**A target formation energy among crystals of space group C2/m**

This search runs through 9 crystals of space group C2/m one by one. It stops at a formation energy of -1.5611 eV/atom, within 0.0900 eV/atom. All calculations use SevenNet-l3i5 in SevenNet 0.13.0. The table lists the mean nearest-neighbour distance for each candidate. The values come from earlier calculations.

| candidate | mean nearest-neighbour distance (Å) |
|---|---|
| Ca4TaPS8 | 2.4973 |
| La2YAg3O6 | 2.1508 |
| Sc5InN6 | 2.2632 |
| La2YAu3O6 | 2.1205 |
| Au2PdPt12 | 2.8048 |
| La2YCu3O6 | 1.9622 |
| MgSb2O6 | 1.9650 |
| Fe2Ni5 | 2.4703 |
| RbTaO3 | 2.1055 |

The choice is guided by earlier results for crystals of space group C2/m. There, a larger mean nearest-neighbour distance usually means a higher formation energy. Fe2Ni5 is calculated first. It gives -0.0776 eV/atom. That is too high. The next candidate has a smaller mean nearest-neighbour distance: MgSb2O6, at 1.9650 Å. It gives -1.5764 eV/atom. This is the crystal sought. The search ends after two runs.